## Log: screening crystals of space group Cm by minimum direct gap

I am searching 10 crystals of space group Cm for a minimum direct gap of 1.49 eV, within 0.10 eV, calculating one candidate at a time with r2SCAN in the unnamed code. From earlier calculations I already have the volume per atom of each candidate:

```
candidate      volume per atom (Å³)
Sc2NbSbO8                      13.7
AlIn2BN4                       11.5
CuAg2C3S3N3                    20.5
YGa2InN4                       11.9
AlGaIn2Se6                     24.6
Al4SbAs3                       24.4
CaInAgSe3                      30.4
Cu2HgGeTeSeS2                  22.8
HgCdTe2                        35.4
In5BP6                         22.8
```

Earlier results for crystals of space group Cm show that those with a larger volume per atom mostly have a smaller minimum direct gap. I use this to choose the next candidate. For CaInAgSe3, the first candidate, the result is 0.79 eV. The result is below the target, so I picked AlGaIn2Se6, with a smaller volume per atom of 24.6 Å³. Result: 1.25 eV. The last two results point, along a straight line, to a volume per atom near 21.6 Å³. I ran CuAg2C3S3N3, whose volume per atom is 20.5 Å³, and got 2.75 eV. Linear estimate: volume per atom about 23.9 Å³. Nearest remaining: Al4SbAs3, 24.4 Å³. Result: 1.54 eV. Al4SbAs3 comes out at 1.54 eV, which meets the target of 1.49 eV.